**Looking through crystals of space group I-42d for the target minimum direct gap**

Which of 11 crystals of space group I-42d reaches a minimum direct gap of 3.989 eV, within 0.100 eV? We compute candidates one by one using HSE06 in VASP. The structures come from an earlier relaxation with r2SCAN, a different method from the one used here.

For guidance we list the known mean atomic mass of each candidate:

```
candidate,mean atomic mass (u)
Ga2GeS,61.03
SiS2,30.74
BeGeN2,27.41
GaAlP2,39.66
MgGeN2,31.24
Hf2InPt2Sb,163.95
AgGaS2,60.43
CuPN2,30.63
LiGaS2,35.20
ZnSiAs2,60.83
MgZnS2,38.45
```

For crystals of space group I-42d, earlier results link a higher mean atomic mass to a smaller minimum direct gap in most cases. That guides which candidate comes next. Starting candidate Ga2GeS. Result: 1.580 eV. That is too low, so we move to a crystal with a lower mean atomic mass: BeGeN2, at 27.41 u. It gives 4.527 eV. A straight line through the last two results puts the target at a mean atomic mass of about 33.55 u. Of the candidates left, LiGaS2 comes nearest (35.20 u) and gives 4.257 eV. Since the value is too high, we try GaAlP2, which has a higher mean atomic mass (39.66 u). Result: 2.299 eV. Too low. We pick MgZnS2 with a lower mean atomic mass of 38.45 u and obtain 3.943 eV. That matches 3.989 eV, and the search ends with this crystal after five runs.